**Adjusting strain along [001] under uniaxial stress to reach a specified minimum direct gap in BaO2 (I4/mmm)**

For BaO2 (I4/mmm), the strain along [001] under uniaxial stress is varied until the minimum direct gap comes to 2.055 eV, within 0.005 eV. The calculations use WC in FLEUR. Geometries were taken from a prior relaxation with HSE06. Only the settings -3, -2, -1 and 0 % are available for runs.

Starting at 0 % gives 2.087 eV. Too high at the extreme setting, so the next run moves inward. At -2 % the result is 2.017 eV.

A straight line through the last two runs reaches the target at about -0.9 %. The nearest available setting is -1 %, which gives 2.053 eV. This matches the target within tolerance. Three runs in total.